### How to screen crystals that contain molybdenum for a target phonon-limited resistivity at 300 K

This search goes through 12 crystals that contain molybdenum to find one with a phonon-limited resistivity at 300 K of 23.79 μΩ cm, within 1.00 μΩ cm. The phonon-limited resistivity at 300 K is calculated with PBEsol in the unnamed plane-wave code, one candidate at a time.

From earlier calculations we already know the Drude plasma energy of each candidate. The table lists them.

```
candidate    structure  Drude plasma energy (eV)
CoNiMo2           Pmmm                     5.859
TaWMoAs3          P3m1                     4.279
HfMoSi4         P4/mmm                     4.787
TiMoSi4           F222                     3.341
NbMo2CN2          P3m1                     3.988
TiMoC           I4_1md                     3.024
V2Mo       cubic Laves                     4.395
Ru3Mo       Cu3Au type                     7.928
W2MoC3           P-6m2                     3.635
TiTaMo2        Heusler                     7.908
HfMoCN            P3m1                     3.532
V3Mo2             R-3m                     5.842
```

Here a trend helps: among crystals that contain molybdenum, a higher Drude plasma energy mostly goes with a lower phonon-limited resistivity at 300 K, according to earlier results. This guides which candidate to try next.

The first candidate is V3Mo2, and its phonon-limited resistivity at 300 K comes out as 11.60 μΩ cm.

Because the result is too low, we choose HfMoSi4, whose Drude plasma energy of 4.787 eV is lower. Its result is 20.33 μΩ cm.

Using a straight line through the two latest results, the estimate is a Drude plasma energy of about 4.369 eV. Of the candidates left, V2Mo (4.395 eV) is closest, and its result is 19.89 μΩ cm.

Contrary to expectation, V2Mo moved the result away from the target. The Drude plasma energy alone does not decide the outcome, and the search goes on. Because the result is too low, we choose NbMo2CN2, whose Drude plasma energy of 3.988 eV is lower. Its result is 26.62 μΩ cm.

From the last two results, a linear estimate points to a Drude plasma energy of roughly 4.159 eV. We try TaWMoAs3, whose Drude plasma energy of 4.279 eV is nearest, and obtain 23.45 μΩ cm.

This crystal matches the target, which ends the search after five runs.